To find the share of Se replaced by Te at which LiAlSe2 (I-42d) attains a volume per atom of 24.607 Å³, within 0.300 Å³, we performed a series of SCAN calculations with GPAW. Since runs are possible only at 0, 25, 75 and 100 %, the answer is restricted to these values.

The search started from 75 %, which gives a value of 28.167 Å³. As this exceeds the target and the direction of the dependence was not yet known, we made a second run at 0 % and obtained 23.122 Å³. From a linear estimate through the previous two runs, the target should lie at about 22 %. The closest setting that can be used is 25 %, and it gives 24.724 Å³. This is close enough to the target of 24.607 Å³ to fall within the tolerance, which ended the search.